For Zr2SiGeO8 (P-4m2), the biaxial strain in the (100) plane was sought at which the mean nearest-neighbour distance equalled 1.7384 Å to within 0.0008 Å. All runs used PBEsol in VASP 6.6.1. Runs were possible only at -1.5, 0, +1.5 and +3 %.

The first run, at 0 %, gave 1.7267 Å. The last result was too low. The next setting, +3 %, was chosen on the side indicated by the fact that stretching a crystal usually moves its atoms apart. It gave 1.7381 Å. The tolerance was met, and the search ended here.